# Finding the volume per atom at which PbTe2 (fluorite) reaches a wanted pressure

At which volume per atom does the pressure of PbTe2 (fluorite) reach -0.1 GPa, within 0.3 GPa? We answer this with PBEsol calculations in the unnamed code. Runs can be performed at 30.949, 33.276, 33.969, 34.663, 35.356 and 36.049 Å³, but not at any intermediate setting.

A first run at 30.949 Å³ gives 5.8 GPa. The result so far is too high. Since a smaller volume means a higher pressure, we move to 33.276 Å³, which gives 1.7 GPa. The trend is right but the step was too short, so we run at 34.663 Å³ and get -0.1 GPa. The result falls within the tolerance, and no further runs are needed.